Picking one of the crystals of space group R3m that contain tellurium by its mean nearest-neighbour distance

We have 9 crystals of space group R3m that contain tellurium. We want one with a mean nearest-neighbour distance of 2.91 Å, give or take 0.01 Å. Each candidate is calculated in turn, using rev-vdW-DF2 in CP2K. To guide the choice, we use the mean atomic mass. It is known for all candidates, as listed below.

| candidate | mean atomic mass (u) |
|---|---|
| Bi2Te2S | 141.04 |
| GaGeSbTe4 | 110.64 |
| Sb2Te2S | 106.16 |
| CdPb4Te4Se | 153.06 |
| ReTeS | 115.29 |
| AlGaTeSe2 | 76.45 |
| As2Te2S | 87.42 |
| Zn3Cd2Te4Se | 101.03 |
| Pt2SnSb2Te6 | 138.00 |

We can use a trend seen in crystals of space group R3m that contain tellurium. Those with a higher mean atomic mass mostly have a larger mean nearest-neighbour distance. Our first calculation is for ReTeS. It gives 2.52 Å. Since the value is too low, a crystal with a higher mean atomic mass is chosen next. This is Bi2Te2S, with 141.04 u, and it gives 3.02 Å. A linear estimate from the last two results points to a mean atomic mass near 135.38 u. The closest remaining candidate is Pt2SnSb2Te6, with 138.00 u. Its result is 2.95 Å. After three runs, the search stops here. The results so far and the search rule point to a mean atomic mass between 115.29 u and 138.00 u. None of the untried candidates has a value in that range. The closest result was that of Pt2SnSb2Te6, at 2.95 Å.